**Locating a target effective electron mass within crystals that contain magnesium**

The effective electron mass of 10 crystals that contain magnesium is computed candidate by candidate at the LDA level in VASP until a value of 0.08 mₑ within 0.01 mₑ is obtained. The crystal structures were not relaxed in these calculations but taken from a prior relaxation with r2SCAN.

The band gap of each candidate, as known from earlier calculations, is listed in the following table.

| candidate | band gap (eV) |
|---|---|
| MgCdSeS (Pmm2) | 1.4 |
| Mg2GeSnAs4 (I-4) | 0.5 |
| MgZn2C3N6 (C2/m) | 2.3 |
| MgIn4HgS8 (F-43m) | 0.7 |
| MgZn4O5 (I-4m2) | 1.0 |
| MgCdSi2P4 (I-4) | 1.4 |
| CaMg2ZnCd2O6 (Cm) | 1.2 |
| Mg2BiSb3O12 (Cmm2) | 0.6 |
| MgCd7Se8 (P3m1) | 0.5 |
| Mg2GeSnP4 (I-4) | 1.4 |

In previous results for crystals that contain magnesium, the band gap and the effective electron mass tend to rise together, so a larger band gap is taken to indicate a larger effective electron mass when candidates are selected.

A value of 0.15 mₑ is obtained for MgCdSeS, the first candidate. The value exceeds the target, so a candidate with a smaller band gap is chosen. For CaMg2ZnCd2O6 (1.2 eV), 0.25 mₑ is obtained. For CaMg2ZnCd2O6, the deviation from the target increases rather than decreases, which shows that the band gap is not all that matters. The search proceeds. A smaller band gap is sought next because the value is too high, and MgIn4HgS8, with a band gap of 0.7 eV, gives 0.08 mₑ. MgIn4HgS8 meets the target of 0.08 mₑ with 0.08 mₑ, after three runs.